### A target elastic constant C12 among crystals that contain chromium

The aim is to find, among 14 crystals that contain chromium, a crystal whose elastic constant C12 is 116.12 GPa within 10.00 GPa. We calculate one candidate after another, using SevenNet-0 in SevenNet.

The following table summarises what earlier calculations tell us about the volume per atom of each candidate.

<table>
<tr><th>candidate</th><th>structure</th><th>volume per atom (Å³)</th></tr>
<tr><td>VCr2N3</td><td>P-6m2</td><td>8.5</td></tr>
<tr><td>CrAu3</td><td>Cu3Au type</td><td>17.4</td></tr>
<tr><td>TiNbCr2C2</td><td>P4mm</td><td>11.0</td></tr>
<tr><td>CrPtAs</td><td>P-62m</td><td>16.7</td></tr>
<tr><td>Ti4CrFe2Cu</td><td>R3m</td><td>13.5</td></tr>
<tr><td>TiVCr2C2</td><td>P4mm</td><td>10.6</td></tr>
<tr><td>CrNi4</td><td>I4/m</td><td>10.9</td></tr>
<tr><td>Ti2Cr2SiC3</td><td>P3m1</td><td>10.6</td></tr>
<tr><td>TiTaCr2C2</td><td>P4mm</td><td>11.0</td></tr>
<tr><td>CrInCN</td><td>P4/mmm</td><td>11.7</td></tr>
<tr><td>Ti2CrWN4</td><td>P-3m1</td><td>9.6</td></tr>
<tr><td>Zr4CrC2N3</td><td>I4/mmm</td><td>12.0</td></tr>
<tr><td>Nb2CrFe</td><td>P4/mmm</td><td>14.4</td></tr>
<tr><td>Cr5Ni4Pt</td><td>P4/mmm</td><td>11.8</td></tr>
</table>

Among crystals that contain chromium, a larger volume per atom has mostly gone together with a lower elastic constant C12 in earlier results. This helps us decide which candidate to try. Our first choice is TiVCr2C2. Its elastic constant C12 is 305.40 GPa. Too high, so we move to a larger volume per atom and try CrPtAs (16.7 Å³). Its result is 160.28 GPa. To bring the result down, we choose CrAu3, whose volume per atom is larger at 17.4 Å³. The calculation gives 109.94 GPa. Its value matches the target of 116.12 GPa within the tolerance, so this is the crystal the search was meant to find.